# Locating a chosen density within crystals of the Cu3Au type that contain nitrogen

I looked for a crystal among 12 crystals of the Cu3Au type that contain nitrogen with a density of 16.22 g/cm³, within 0.50 g/cm³, calculating the density for one candidate at a time with PBE in VASP.

I used the already known mean atomic masses of the candidates, collected in the following table.

| candidate | mean atomic mass (u) |
|---|---|
| Os3N | 146.17 |
| Y3N | 70.18 |
| Ru3N | 79.30 |
| Si3N | 24.57 |
| Mo3N | 75.46 |
| Ta3N | 139.21 |
| Zr3N | 71.92 |
| La3N | 107.68 |
| P3N | 26.73 |
| W3N | 141.38 |
| Cs3N | 103.18 |
| Ge3N | 57.97 |

In earlier results for crystals of the Cu3Au type that contain nitrogen, the ones whose mean atomic mass is higher mostly have a density that is higher. This trend, which I apply only within crystals of the Cu3Au type that contain nitrogen, guided the choice. The density of Os3N, the first candidate, is 18.10 g/cm³. The value is above the target. Moving to a lower mean atomic mass, I calculated Ta3N, whose mean atomic mass is 139.21 u, and found 14.74 g/cm³. Since the result falls short of the target, the next candidate has a higher mean atomic mass. I took W3N (141.38 u) and obtained 16.19 g/cm³. This crystal is therefore the one I was looking for.